Calculations with PBEsol in VASP are used to find the share of Co replaced by Sb at which the distance to the site's neighbours of CoSi (P2_13) equals 2.657 Å to within 0.005 Å. Runs can only be made at the following settings: 0, 6.25, 12.5 and 25 %.

The initial calculation is made at 25 % and returns 3.039 Å.

Setting 12.5 % was chosen next. The first run, at the end of the available range, had given a value above the target, which leaves only settings on one side. The run with 12.5 % gives 2.673 Å.

The value moved toward the target without reaching it. A run further on, at 6.25 %, yields 2.660 Å.

This agrees with the target within tolerance, which ends the search.